Strain along [0001] under uniaxial stress required for a target mean nearest-neighbour distance in AlCu (R-3m)

To find at which strain along [0001] under uniaxial stress the mean nearest-neighbour distance of AlCu (R-3m) comes to 2.583 Å, within 0.003 Å, we ran calculations with PET-OMat-S in UPET 0.3.1. Only the settings -1.2, 0, +1.2 and +2.4 % can be used for the calculations.

The first run, at 0 %, gives 2.602 Å.

The value so far is too high. Since stretching a crystal usually moves its atoms apart, the next run moves to -1.2 %, which gives 2.584 Å.

This is within the tolerance, so the search ends here after two runs.